Calculations with G0W0@PBE in VASP, one candidate at a time, are to find which of 10 crystals that contain fluorine has a minimum direct gap of 9.501 eV within 0.200 eV. Structural relaxation had been carried out separately, with PBE.

The mean atomic mass of each candidate is already known and is listed below.

```
candidate                  mean atomic mass (u)
BaSnF6 (R-3)                              46.25
KAsF6 (R-3)                               28.50
BeF2 (P3_121)                             15.67
Ba2Hf2N3F3 (P-4m2)                        73.07
RbCdF3 (cubic perovskite)                 50.97
Li2HfF6 (P-31m)                           34.04
InF3 (ReO3 type)                          42.95
MgZnF4 (Cmmm)                             27.61
Ag2SiF6 (Fm-3m)                           39.76
LiCdF3 (cubic perovskite)                 35.27
```

Earlier results for crystals that contain fluorine show that those with a higher mean atomic mass mostly have a smaller minimum direct gap. The choice of candidate follows this rule. The first candidate is Ag2SiF6, with a minimum direct gap of 6.112 eV. This result is too low, so a crystal with a lower mean atomic mass is taken next: BeF2, with a mean atomic mass of 15.67 u. It gives 12.948 eV. A straight line through the two latest results suggests a mean atomic mass near 27.82 u. The remaining crystal closest to it is MgZnF4 (27.61 u), with a result of 8.850 eV. The search ends here. Its guiding rule and the values found so far require a mean atomic mass between 15.67 u and 27.61 u, a range that none of the untried candidates occupies. The closest value, 8.850 eV, was found for MgZnF4.